Which of these 15 crystals that contain sodium has a maximum zone-centre phonon frequency without LO shift of 766 cm⁻¹, within 20 cm⁻¹? We calculate the maximum zone-centre phonon frequency without LO shift one candidate at a time, using PBEsol in VASP 6.6.1.

The table lists the bulk modulus for each candidate, from earlier calculations.

```
candidate	bulk modulus (GPa)
CsNa2Bi (Heusler)	17
NaZn2 (cubic Laves)	43
NaLi2F3 (Immm)	62
NaZnP (P4/nmm)	49
Na6SeS2 (I4/mmm)	28
NaScF4 (R-3m)	66
NaHO (P2_1/m)	30
NaCdSb (P4/nmm)	31
Na2Cd3Te4 (P-43m)	29
Na3LuCdSe4 (P-43m)	39
Na2SnTeO6 (R-3)	140
BaNa2BrN (P4/mmm)	30
K2NaAlF6 (Fm-3m)	50
NaLaTi2O6 (P4/mmm)	192
NaAgF2 (P4/mmm)	62
```

Earlier results for crystals that contain sodium show that a higher bulk modulus mostly goes with a higher maximum zone-centre phonon frequency without LO shift. This guides the choice.

The first run is on NaZnP. It gives 296 cm⁻¹.

Too low. We choose NaScF4, with a higher bulk modulus of 66 GPa. It gives 480 cm⁻¹.

The result is below target. We move to a higher bulk modulus and pick Na2SnTeO6 (140 GPa). Result: 779 cm⁻¹.

That matches the target of 766 cm⁻¹. This is the crystal sought.